Finding the biaxial strain in the (0001) plane that gives KBrO3 (R3m) the wanted volume per atom

For KBrO3 (R3m), we look for the biaxial strain in the (0001) plane at which the volume per atom comes to 16.78 Å³, allowing 0.02 Å³ either way. We use r2SCAN in VASP 6.6.1 for each calculation. We can only run the calculations at the following settings: 0, +1.2, +2.4 and +3.6 %. Values in between are not available.

At +3.6 %, the first calculation gives 17.25 Å³. So far the value is too high. Here some physics helps: stretching a crystal usually gives it more volume. Following that, we try +1.2 % and get 16.95 Å³. A straight line through the last two runs reaches the target at about −0.2 %. The nearest setting available is 0 %, and it gives 16.79 Å³. That is close enough to the target of 16.78 Å³, so the search stops here after three runs.